Question: at which strain along [100] under uniaxial stress does the band gap of Mg2SeS (P-4m2) reach 4.60 eV, within 0.01 eV? Answered with DD-r2SCANH calculations in VASP 6.6.1. Before the calculations, each structure was relaxed using HSE06. Calculations can be done at -3, -2, -1 and 0 % only.

Starting at -1 %, the result is 4.69 eV.

Too high. One run does not show which way to go, so a second run is made at -3 %: 4.60 eV. This is within the tolerance, so the search ends.